## Search of crystals of space group Cmcm for a target volume per atom

The search covers 14 crystals of space group Cmcm. Target: a volume per atom of 36.40 Å³, tolerance 1.00 Å³. Each candidate is calculated separately with PBEsol in VASP. Known mean atomic mass for all candidates:

| candidate | mean atomic mass (u) |
|---|---|
| TaSi2 | 79.0 |
| PbBiClO2 | 96.7 |
| CaGa | 54.9 |
| VTe | 89.3 |
| WO2 | 71.9 |
| LiH2ClO | 12.1 |
| LiH2BrO | 21.0 |
| LiH2IO | 30.4 |
| BaCoSeO | 72.8 |
| SrBi | 148.3 |
| Sr2AuN | 96.6 |
| TiCrB3 | 26.5 |
| CsSi | 80.5 |
| CoRu | 80.0 |

Within crystals of space group Cmcm, earlier results link a higher mean atomic mass to a larger volume per atom in most cases. The selection relies on this.

Starting with CoRu, the calculated volume per atom is 11.66 Å³. To raise the value, a crystal with a higher mean atomic mass is taken: SrBi, at 148.3 u. Its result is 35.78 Å³. This crystal satisfies the requirement, so no further candidates are checked. Total: two runs.